### Adjusting thickness of a film with (100) faces to reach a target mean nearest-neighbour distance in NbAs2 (C2/m)

To find the thickness of a film with (100) faces that gives NbAs2 (C2/m) a mean nearest-neighbour distance of 2.6357 Å (within 0.0004 Å), we ran a series of PET-OMat-S calculations in UPET. Only the settings 4.1, 8.1, 12.2 and 16.3 Å can be used here, so any value in between has to be judged from these runs.

We start at 4.1 Å. This gives 2.5932 Å.
Starting from an extreme setting, the first result was too low. Settings on that side are exhausted by definition, so we move inward to 12.2 Å. The result there is 2.6369 Å.
The target is bracketed by 4.1 Å and 12.2 Å. A run at 8.1 Å, in between, gives 2.6358 Å.
This is acceptably close to the target of 2.6357 Å, so the search is complete.

All of the runs discussed so far are summarised below, in the order in which they were performed.

| thickness (Å) | mean nearest-neighbour distance (Å) |
|---|---|
| 4.1 | 2.5932 |
| 12.2 | 2.6369 |
| 8.1 | 2.6358 |